Which biaxial strain in the (0001) plane brings the density of Li2Ga4PtRh (R-3m) to 8.827 g/cm³, within 0.020 g/cm³? Calculations with r2SCAN, done in the unnamed code, settle this. Only the settings -1, 0, +1 and +2 % can be computed.

At +1 %, the first run gives 8.709 g/cm³. The value is too low. We know that stretching a crystal usually lowers its density. So we move to 0 %. The result is 8.832 g/cm³. This matches 8.827 g/cm³ within the tolerance. The search stops after two runs.